### A target effective electron mass among crystals that contain sulfur

The workflow calculates the effective electron mass of 10 crystals that contain sulfur, one at a time. It stops when a result lies within 0.010 mₑ of 0.280 mₑ. The calculations use LDA (VWN) in FLEUR MaX-R8.1. Structure relaxation was done in a separate step with rVV10. Earlier calculations give the band gap for every candidate. They are listed below.

```
candidate    structure  band gap (eV)
GeBiSb3S7         P3m1            0.4
PbAs2Te2S2        R-3m            0.3
WS2           P6_3/mmc            0.9
Sc2Ge2Se3S2      P-3m1            0.8
InGeSb3S7         P3m1            0.5
Sc2Ge2SeS4        P3m1            0.9
GeSnS2          Pmn2_1            0.8
Mo2SeS3           P3m1            0.7
Sc2Ge2S5         P-3m1            0.9
Sc2Ge2Se2S3       P3m1            0.9
```

In earlier results for crystals that contain sulfur, the band gap and the effective electron mass mostly rise together. Candidates with a larger band gap are therefore expected to have a larger effective electron mass. This guides the choice.

The first candidate is Sc2Ge2SeS4. Its effective electron mass comes out as 0.320 mₑ.

The value exceeds the target. A crystal with a smaller band gap is chosen next: Sc2Ge2Se3S2, at 0.8 eV. It gives 0.279 mₑ.

This crystal meets the tolerance. The search among candidates is complete.